Which of 13 crystals that contain tin has an effective hole mass within 0.1 mₑ of 0.9 mₑ? Candidates are calculated one by one with TASK in GPAW 26.7.0. The calculations use geometries relaxed earlier with PBEsol.

The following values of the band gap come from earlier calculations on the candidates.

| candidate | structure | band gap (eV) |
|---|---|---|
| Si5Sn | P3m1 | 0.48 |
| Si4GeSn | I-4m2 | 0.67 |
| HfSi2SnO8 | Pmmm | 3.53 |
| ZrTiSn2O6 | I4mm | 2.19 |
| MgZnSn2O6 | R3 | 3.62 |
| TiSnO3 | P4mm | 1.53 |
| HfSi2SnO8 | Immm | 4.32 |
| ZrSnO3 | P4mm | 2.44 |
| MgHfZnSnO6 | R3 | 4.87 |
| BaSn2PbO6 | Imm2 | 2.62 |
| SnSiO4 | Cmmm | 3.92 |
| ZnCdSn2O6 | R3 | 2.83 |
| HfZn2SnO6 | R3 | 4.36 |

To steer the search, the trend from earlier results for crystals that contain tin is used. Where the band gap is larger, the effective hole mass is mostly larger as well. ZrSnO3 is calculated first and gives 0.6 mₑ. The result is too low, so the next candidate has a larger band gap: ZnCdSn2O6, at 2.83 eV. It gives 2.6 mₑ. On a linear estimate, the target corresponds to a band gap of about 2.50 eV. Among the candidates not yet tried, BaSn2PbO6 is closest with 2.62 eV. Its result is 2.5 mₑ. No remaining candidate has a band gap between 2.44 eV and 2.62 eV, which is where the results and the search rule place the wanted crystal. The search therefore ends without a match after three runs. Of the crystals computed, ZrSnO3 came closest, with 0.6 mₑ.